We look for a crystal among 8 films with (110) faces whose electron affinity is 3.73 eV, to within 0.10 eV. Each candidate is calculated in turn with HSE06@PBE, using GPAW. Structural relaxation had been done separately, with r2SCAN, prior to the calculations reported here.

Earlier calculations provide the band gap for every candidate, as summarised below.

```
candidate      crystal structure              film  band gap (eV)
BAs(110)             zinc blende            11.8 Å            0.9
Cs2Te3(110)               Cmc2_1            20.6 Å            1.3
BaWO4(110)              I4_1/amd             8.5 Å            6.1
SiC(110)             zinc blende  12.3 Å, H-capped            2.8
Li2SiO3(110)              Cmc2_1            13.7 Å            6.2
SnSeS(110)                  Imma             5.3 Å            1.9
AlN(110)             zinc blende             4.7 Å            2.9
K2NaAlF6(110)              Fm-3m             5.7 Å            7.4
```

The choice of candidates is guided by earlier results for films with (110) faces, in which a larger band gap mostly came with a smaller electron affinity. The first candidate is BaWO4(110), and its electron affinity comes out as 2.17 eV. That is below the target, so we choose SiC(110), whose band gap of 2.8 eV is smaller. It gives 2.90 eV. Since the value is too low, the next candidate is BAs(110), with a smaller band gap of 0.9 eV. Its result is 4.54 eV. A straight line through the last two results places the target at a band gap of about 1.8 eV. The closest remaining candidate is SnSeS(110) (1.9 eV), which gives 4.49 eV. The search ends here without a match. Based on the results so far and the rule that guided the search, the wanted crystal should have a band gap between 1.9 eV and 2.8 eV, but none of the untried candidates falls in that range. The closest result came from SnSeS(110), at 4.49 eV.